The search seeks, among 10 films that contain phosphorus, one with an electron affinity of 3.98 eV to within 0.09 eV, calculating each candidate in turn with HISS in the unnamed plane-wave code. The crystal structures were relaxed beforehand with HSE06.

Earlier calculations give the following band gaps for the candidates.

```
candidate,crystal structure,film,band gap (eV)
Sr2ZnAsP(110),Cmc2_1,4.1 Å,1.78
Al2Ga3SbP4(11-20),R3m,5.9 Å,0.92
ZnP2(100),Pna2_1,9.2 Å,2.35
MgZn2P2(11-20),P-3m1,3.9 Å,2.47
ZnAlPS(11-20),R3m,5.7 Å,2.23
InHgPSe(11-20),R3m,6.3 Å,2.01
Cd2SiSnP4(100),I-4,8.6 Å,1.66
In4AsP3(11-20),P3m1,8.4 Å,2.37
Ca2PN3(001),Cmce,16.8 Å,3.97
Ba2CuP2O8(001),C2/m,6.6 Å,4.73
```

In earlier results for films that contain phosphorus, those with a larger band gap mostly showed a smaller electron affinity. Candidates are chosen with this in mind. The first candidate, MgZn2P2(11-20), gives an electron affinity of 3.16 eV. Too low, so the search turns to a smaller band gap, choosing Sr2ZnAsP(110) (1.78 eV), which gives 1.85 eV. Contrary to the rule of thumb, Sr2ZnAsP(110) departs further from the target, showing that band gap does not decide alone. Since the value is too low, Al2Ga3SbP4(11-20) follows, with its smaller band gap of 0.92 eV. The result is 4.79 eV. The value is too high. Cd2SiSnP4(100) is calculated next, because its band gap of 1.66 eV is larger. The result is 3.92 eV. This crystal is therefore the one sought, and the search ends.